Setting the band gap of MgS (rock salt) by means of pressure

At which pressure does the band gap of MgS (rock salt) come to 3.276 eV, within 0.020 eV? The search answers this with revTPSS calculations in VASP 6.6.1. Calculations are available only at 0, 5, 10 and 15 GPa.

A first calculation at 0 GPa yields 3.037 eV. A value that is too low came from the first run. That run used a setting at the end of the range. The remaining candidates all lie on one side. 10 GPa comes next. The result is 3.243 eV. Further in the same direction lies 15 GPa. The run there gives 3.318 eV. 10 GPa and 15 GPa are neighbouring settings. The target of 3.276 eV lies between their results. Neither result is within the tolerance. The closer one is 10 GPa, with 3.243 eV. A straight line between the two results reaches the target at about 12.2 GPa.